This search looks for the strain along a shortest lattice vector under uniaxial stress that brings the minimum direct gap of InSnBiTe4 (single layer) to 0.738 eV, to within 0.005 eV, using PBEsol in FLEUR MaX-R8.1. Runs are available at 0, +1, +2 and +3 % and at no other settings.

The search begins at +2 %, where the result is 0.700 eV. Since the value is too low and the direction is not yet known, a second run is made at +1 %. It yields 0.650 eV. A straight line through the last two runs reaches the target at about +2.8 %. The nearest available setting is +3 %, which gives 0.739 eV. With that, the target of 0.738 eV is met within the tolerance, and three runs turned out to be enough.